**Which of the crystals that contain tantalum has the desired formation energy?**

Among 10 crystals that contain tantalum, I looked for one with a formation energy of -1.845 eV/atom (within 0.100 eV/atom), calculating candidates one by one with WC in SIESTA. Below, the candidates are listed with their mean atomic mass, known in advance.

```
candidate,structure,mean atomic mass (u)
TaNbMo2,P2/m,116
TaCo6W,P-6m2,90
TaNbP2O10,P4mm,35
TaNbSb2,Cm,129
HfTaVN3,P3m1,75
Zr2TaN3,P-3m1,68
TaNb2N3,P-62m,68
TaW2N3,P-6m2,98
LiTaNbAgO6,R3,48
TaNbV2O10,Amm2,38
```

Among crystals that contain tantalum, a higher mean atomic mass has generally gone together with a higher formation energy in earlier results. The selection here is guided accordingly. For the first candidate, TaW2N3, the formation energy comes out as -0.811 eV/atom. The value is too high. Moving to a lower mean atomic mass, the next candidate was Zr2TaN3, with 68 u, and it gave -1.881 eV/atom. This crystal is accordingly the one that was being looked for, and no further candidates need to be examined.